### Matching a wanted entropy at 298 K among crystals of two elements

Which of 15 crystals of two elements has an entropy at 298 K of 51 J/(K·mol of atoms), give or take 2 J/(K·mol of atoms)? To answer this, we calculate the entropy at 298 K of one candidate after another, using PBEsol in Quantum ESPRESSO 7.5. For each candidate we already know the mean atomic mass, as listed below.

```
candidate             mean atomic mass (u)
PdGe2 (fluorite)                      83.9
LiI (rock salt)                       66.9
AlCu3 (Fm-3m)                         54.4
Al2Cu (antifluorite)                  39.2
MgH2 (rutile)                          8.8
LiI (zinc blende)                     66.9
NbZn3 (Cu3Au type)                    72.3
SiGe (Pmma)                           50.4
SiPb2 (fluorite)                     147.5
BaO2 (I4/mmm)                         56.4
Mg2Pb (antifluorite)                  85.3
ZnSe (zinc blende)                    72.2
SiC7 (P-43m)                          14.0
K2Pt (antifluorite)                   91.1
CdS (wurtzite)                        72.2
```

For crystals of two elements, earlier results suggest that a higher mean atomic mass mostly goes with a higher entropy at 298 K. This trend helps us decide which candidate to try next.

We begin the search with LiI (zinc blende), obtaining an entropy at 298 K of 41 J/(K·mol of atoms).

Since we are below the target, the next candidate should have a higher mean atomic mass. We choose Mg2Pb, whose mean atomic mass is 85.3 u, and get 38 J/(K·mol of atoms).

The result for Mg2Pb moved away from the target, against the rule of thumb, so the mean atomic mass is not all that counts. We continue the search. Since we are below the target, the next candidate should have a higher mean atomic mass. We choose K2Pt, whose mean atomic mass is 91.1 u, and get 50 J/(K·mol of atoms).

This is the crystal we wanted, found after three runs.